The aim is the pressure that brings the bulk modulus of Pt (fcc) to 304.60 GPa, within 3.00 GPa. Calculations with PBEsol in VASP 6.6.1 answer this. The accessible settings are limited to 0, 2.5, 5 and 10 GPa.

The calculation at 5 GPa comes first and gives 316.69 GPa.

The value is too high. Since a single run gives no direction, a second run follows at 2.5 GPa, giving 303.36 GPa. The target of 304.60 GPa is thus met within tolerance, after two runs.